# Screening crystals that contain sulfur by effective electron mass

Target: an effective electron mass of 0.477 mₑ, give or take 0.020 mₑ. Candidates: 12 crystals that contain sulfur. Method: r2SCAN in VASP 6.6.1, one crystal per run. The geometries come from an earlier relaxation with r2SCAN+rVV10, not from the method used for the values. For every candidate, the band gap is available from earlier calculations. They are listed below.

| candidate | band gap (eV) |
|---|---|
| GeBiSb3S7 (P3m1) | 0.7 |
| MgPbS2 (P3m1) | 1.4 |
| Ga3AsSeS2 (Cm) | 0.3 |
| In2Ge2S5 (P-3m1) | 0.5 |
| CdSn5S6 (Pm) | 0.7 |
| W4Te3Se4S (Pm) | 1.0 |
| Pb3SO6 (Cmcm) | 3.1 |
| ZnPbS2 (P3m1) | 1.0 |
| GeBi3SbS7 (P3m1) | 0.8 |
| PbSnS2 (P3m1) | 0.9 |
| Ge4TeSeSO (Pm) | 0.6 |
| W2Te3S (Cm) | 1.0 |

Among crystals that contain sulfur, a larger band gap has mostly gone with a larger effective electron mass in earlier results, so the search uses that.

We start with GeBi3SbS7, which gives 0.257 mₑ. Below target. Next is MgPbS2, with a larger band gap of 1.4 eV. Result: 0.521 mₑ. Above target. Next is W4Te3Se4S, with a smaller band gap of 1.0 eV. Result: 0.485 mₑ. That settles it. This crystal is the one looked for.